Here is the search for an electron affinity of 3.76 eV, within 0.01 eV, among 11 films that contain aluminium. Each candidate was calculated in turn with PBE in VASP.

The table below collects the band gap of the candidates from earlier calculations.

| candidate | crystal structure | film | band gap (eV) |
|---|---|---|---|
| Al3Ga2As5(100) | – | 8 Å, As at the surface | 1.17 |
| Al2InSb3(11-20) | P3m1 | 9.0 Å | 0.84 |
| Al2GaInP4(010) | Cm | 4.0 Å | 2.09 |
| TaAlN2O(010) | Cc | 12.2 Å | 1.32 |
| AlGaInAs3(100) | Imm2 | 6.2 Å | 0.29 |
| Al4AsP3(11-20) | R3m | 3.9 Å | 2.19 |
| Al3Ga2Sb4As(11-20) | R3m | 4.3 Å | 1.35 |
| AlIn2As2P(010) | Cm | 8.4 Å | 1.26 |
| Al2Ga2InAs2P3(010) | Cm | 4.0 Å | 1.89 |
| GaAlAs2(100) | Pmn2_1 | 8.1 Å | 1.55 |
| AlGaIn2P4(11-20) | P3m1 | 8.1 Å | 1.77 |

The guide here was a trend from earlier results for films that contain aluminium, in which a larger band gap mostly comes with a smaller electron affinity. I started with AlGaInAs3(100), which gave 4.70 eV. That is too high, so the next candidate needed a larger band gap: Al2GaInP4(010), with 2.09 eV. It gave 3.69 eV. A linear estimate from the last two results gives a band gap of about 1.97 eV. The nearest candidate still left was Al2Ga2InAs2P3(010) (1.89 eV), which gave 3.67 eV. For Al2Ga2InAs2P3(010) the result went the opposite way from what the band gap suggested, so the band gap is not the only factor. With the result too low, AlGaIn2P4(11-20) came next because of its smaller band gap (1.77 eV). It gave 3.75 eV. This one fits, and the search ended after four runs.